To identify which of 11 hafnium vacancies had a defect formation energy of 5.640 eV within 0.300 eV, the candidates were calculated individually with PET-OMat-S in UPET.

The following table records the outward shift of the neighbours of the candidates, taken from calculations made earlier.

<table>
<tr><th>candidate</th><th>crystal structure</th><th>defect</th><th>mean outward shift of neighbours (Å)</th></tr>
<tr><td>HfMoC</td><td>P3m1</td><td>Hf vacancy, cell of 26 atoms</td><td>0.1</td></tr>
<tr><td>HfNbCrN3</td><td>P3m1</td><td>Hf vacancy, cell of 23 atoms</td><td>0.1</td></tr>
<tr><td>Hf3Te2Se2S2</td><td>–</td><td>Hf vacancy (next to 1 S, 3 Se and 2 Te), sheet, cell of 26 atoms</td><td>0.0</td></tr>
<tr><td>Hf5GeN8</td><td>Pm</td><td>Hf vacancy (site 3 of 5), cell of 27 atoms</td><td>0.4</td></tr>
<tr><td>Hf3TiC4</td><td>Pmmm</td><td>Hf vacancy (site 2 of 2), cell of 31 atoms</td><td>0.1</td></tr>
<tr><td>HfTiNbN3</td><td>Imm2</td><td>Hf vacancy, cell of 29 atoms</td><td>0.1</td></tr>
<tr><td>Hf5Ga3</td><td>P6_3/mcm</td><td>Hf vacancy (8-fold site), cell of 31 atoms</td><td>-0.1</td></tr>
<tr><td>Hf4C3N</td><td>Pm-3m</td><td>Hf vacancy (next to 4 C and 2 N), cell of 31 atoms</td><td>0.1</td></tr>
<tr><td>ZrHfCN</td><td>R3m</td><td>Hf vacancy, cell of 27 atoms</td><td>0.1</td></tr>
<tr><td>ZrHf4CN4</td><td>R3m</td><td>Hf vacancy (site 2 of 4), cell of 29 atoms</td><td>0.1</td></tr>
<tr><td>Hf2Si2PI</td><td>P4mm</td><td>Hf vacancy (next to 4 I and 4 Si), cell of 23 atoms</td><td>0.0</td></tr>
</table>

Earlier results for hafnium vacancies showed that those with a larger outward shift of the neighbours mostly had a higher defect formation energy, and this guided the choice of candidates.

The first candidate was the Hf vacancy in Hf3TiC4, whose defect formation energy came out as 8.960 eV.

As the value exceeded the target, the next candidate was the Hf vacancy in Hf5Ga3, whose outward shift of the neighbours was smaller at -0.1 Å. The result was 1.743 eV.

As the value fell short of the target, the next candidate was the Hf vacancy in Hf3Te2Se2S2, whose outward shift of the neighbours was larger at 0.0 Å. The result was 5.480 eV.

The crystal was therefore the one sought, and the search concluded.